Matching a wanted minimum optical phonon frequency within a set of crystals that contain phosphorus

Which of 11 crystals that contain phosphorus has a minimum optical phonon frequency of 91.7 cm⁻¹, within 3.0 cm⁻¹? The minimum optical phonon frequency is calculated for one candidate at a time with PET-OMat-S in UPET. The bulk modulus of each candidate is known from earlier calculations and is listed below.

| candidate | structure | bulk modulus (GPa) |
|---|---|---|
| TaNbP2 | C2 | 197 |
| Mg5Co9P7 | P-6 | 150 |
| Zn3Cu3P4 | P-43m | 89 |
| ZnCo6P4 | P-6m2 | 201 |
| Al5GaSb3P3 | Cm | 58 |
| Al7Sb2As2P3 | R3m | 64 |
| Ga2InAsP2 | I-4m2 | 64 |
| CsCd4P3 | P4/mmm | 27 |
| Ga7Sb4P3 | R3m | 53 |
| Al4As3P | Amm2 | 71 |
| Al2In3P5 | I-4m2 | 68 |

Among crystals that contain phosphorus, a higher bulk modulus has in earlier results mostly gone together with a higher minimum optical phonon frequency. The search makes use of this tendency. For the first candidate, Al7Sb2As2P3, the minimum optical phonon frequency comes out as 35.8 cm⁻¹. The value lies below the target. Moving to a higher bulk modulus, the next choice is Mg5Co9P7 (bulk modulus: 150 GPa), with the result 105.5 cm⁻¹. Being too high, the last result points to a lower bulk modulus. Zn3Cu3P4, with 89 GPa, is calculated next and gives 56.6 cm⁻¹. The search is concluded without success. On the evidence so far, and following the rule that directed the search, a bulk modulus between 89 GPa and 150 GPa would be required. No candidate yet untried lies in that interval. The result nearest to it was 105.5 cm⁻¹, obtained for Mg5Co9P7.